For Li3BrCl2 (Immm), the lattice parameter a depends on share of Li replaced by Na. Which value gives 3.99 Å, within 0.02 Å? PET-MAD-S 1.6 calculations in UPET 0.3.1 decide. Only a limited set of settings is available. It consists of 0, 16.7, 50, 83.3 and 100 %.

At 50 %, the first run gives 3.92 Å.

That is too low. One run does not show which way to go. So a second run follows at 83.3 %. It gives 3.99 Å.

It meets the tolerance. In total the search took two runs.